The formation energy of WMoSe3S (Pmn2_1) should come to −0.60 eV/atom, within 0.02 eV/atom. I searched for the share of Se replaced by Te that does this, using PET-OMAD-S+D3(BJ) in UPET 0.3.1. The calculations can only be done at 0, 33.3, 66.7, 83.3 and 100 %, so those are the values to pick from.

The starting point was 100 %, which gave −0.32 eV/atom. The value from the first run was too high, and that run already used an extreme setting. So the search can only go one way. 66.7 % comes next and gives −0.48 eV/atom.

A linear estimate from the last two runs puts the target near 42 %. I used 33.3 %, the closest setting available. The result was −0.59 eV/atom. This lies within the tolerance of the target. The search took three runs.